The target is a density of 7.565 g/cm³ for Ba2TaFeO6 (P4/mmm), to within 0.006 g/cm³. The setting varied is strain along [110] under uniaxial stress, and each run uses r2SCAN in GPAW 26.7.0. The data cover the settings -4.5, -3, -1.5 and 0 % and no others.

The search begins at 0 %, with a result of 7.438 g/cm³.

Given that stretching a crystal usually lowers its density, and that the present result is too low, the search continues with −1.5 %. The value there is 7.482 g/cm³.

On a straight line through the previous two results the target falls at about −4.3 %. Running at −4.5 %, the nearest setting, gives 7.562 g/cm³.

With that, the result lies within the tolerance, and the search stops after three runs.